At which pressure does the volume per atom of W3Mo5N8 (P-6m2) come to 9.74 Å³, to within 0.04 Å³? Calculations with r2SCAN in VASP 6.6.1 are used to find out. Runs are limited to 0, 5, 10 and 20 GPa.

The first run, at 0 GPa, gives 10.09 Å³. The last value is too high. Because pressure lowers the volume per atom, the search moves to 5 GPa. The result there is 9.96 Å³. A straight line through the last two points meets the target at about 13.5 GPa, so the next run is at 10 GPa, the nearest available setting. It gives 9.84 Å³. The result moved toward the target without reaching it, so the setting is taken further to 20 GPa, giving 9.62 Å³. The target of 9.74 Å³ falls between the results for 10 GPa and 20 GPa, which are neighbouring settings, but neither result is within the tolerance. No available setting meets the target. The nearest result is 9.84 Å³, from 10 GPa. A straight line between the two results gives 9.74 Å³ at about 14.5 GPa.